In this example we search among 9 crystals with the rutile structure that contain oxygen. The goal is a minimum direct gap of 0.95 eV, within 0.10 eV. We run r2SCAN calculations in VASP, one candidate after another.

Earlier calculations give the mean nearest-neighbour distance of each candidate. The table below lists these values.

<table>
<tr><th>candidate</th><th>mean nearest-neighbour distance (Å)</th></tr>
<tr><td>HfO2</td><td>2.08</td></tr>
<tr><td>Rb2O</td><td>2.79</td></tr>
<tr><td>ZrO2</td><td>2.11</td></tr>
<tr><td>Cs2O</td><td>2.86</td></tr>
<tr><td>SnO2</td><td>2.06</td></tr>
<tr><td>Li2O</td><td>1.89</td></tr>
<tr><td>Na2O</td><td>2.28</td></tr>
<tr><td>SiO2</td><td>1.76</td></tr>
<tr><td>K2O</td><td>2.65</td></tr>
</table>

Here is a useful pattern from earlier results. Among crystals with the rutile structure that contain oxygen, the minimum direct gap is mostly smaller when the mean nearest-neighbour distance is larger. This guides the search. Our first choice is Rb2O. For it we obtain 0.61 eV. This falls short of the target. Next we look for a smaller mean nearest-neighbour distance. We take K2O, whose mean nearest-neighbour distance is 2.65 Å. It yields 0.97 eV. This crystal fits. The search is over.